For Sr6Li2SbAsO12 (R-3), the biaxial strain in the (11-20) plane is sought at which the minimum direct gap equals 3.27 eV, within 0.01 eV. Calculations with PW91, carried out in SIESTA 5.4.2, provide the answer. The crystal structures had previously been relaxed with r2SCAN, and these calculations were made on the relaxed structures. It should be understood that results can be obtained solely at -1.6, -0.8, 0, +0.8 and +1.6 %.

The first run, at 0 %, gives 3.43 eV.

This is too high. Since a single run does not show in which direction to proceed, a second run is made at +1.6 %. It gives 3.27 eV.

This result agrees with the target of 3.27 eV within the tolerance, and the search ends after two runs.